Searching crystals that contain aluminium for a crystal with a chosen mean nearest-neighbour distance

Calculations with revPBE in GPAW, one candidate at a time, are used to find which of 11 crystals that contain aluminium has a mean nearest-neighbour distance of 2.011 Å, allowing 0.030 Å.

What is known beforehand is the mean atomic mass of each crystal, listed in the table below.

| candidate | mean atomic mass (u) |
|---|---|
| Al2Pt (CdI2 type) | 83.0 |
| HfAl2PbO6 (P4/mmm) | 53.6 |
| LaAl3Ni (I4mm) | 55.7 |
| Al2AsP (R-3m) | 40.0 |
| Al3GaSbAs3 (R3m) | 62.1 |
| LaLuAl2O6 (R32) | 46.4 |
| Al2GaB3P3N3 (P31m) | 24.3 |
| ScAlGa2O6 (R3) | 30.7 |
| AlGa2B3P3N3 (P31m) | 27.8 |
| TaAl2 (fluorite) | 78.3 |
| AlRu (WC type) | 64.0 |

Past results for crystals that contain aluminium suggest that a higher mean atomic mass mostly comes with a larger mean nearest-neighbour distance. The search leans on that tendency when picking candidates. First in line is ScAlGa2O6, with a calculated mean nearest-neighbour distance of 1.964 Å. Being too low, the result points towards a higher mean atomic mass, so LaLuAl2O6 is tried next. Its mean atomic mass is 46.4 u, and it yields 2.012 Å. The result sits close enough to the target to settle the matter, and the search ends with this crystal after two runs.